This section searches 10 crystals of space group Pm-3m for one with a longitudinal speed of sound of 9.395 km/s. A deviation of 0.200 km/s is allowed. Each candidate is calculated separately with PET-MAD-S 1.6 in UPET 0.3.1. The mean atomic mass does not need to be calculated. The table lists it for every candidate.

| candidate | mean atomic mass (u) |
|---|---|
| Hf4CN3 | 96 |
| Sc3AlN4 | 27 |
| Sc3PbC | 71 |
| SrB6 | 22 |
| Lu4Se3S | 121 |
| Y3PbC | 97 |
| Sc3ZrN4 | 35 |
| La3PbC | 127 |
| Ta3NbC4 | 85 |
| Cu4Br3Cl | 66 |

The choice of candidate follows earlier results. For crystals of space group Pm-3m, the longitudinal speed of sound mostly falls as the mean atomic mass rises. First, Ta3NbC4 is calculated. The result is 5.837 km/s. The result falls short of the target. The next crystal needs a lower mean atomic mass. Sc3AlN4 fits this with 27 u. Its result is 10.233 km/s. From the last two results, a straight line points to a mean atomic mass near 38 u. Among those left, Sc3ZrN4 has the closest value, 35 u. The calculation gives 9.316 km/s. This crystal meets the target. No further candidates need to be checked.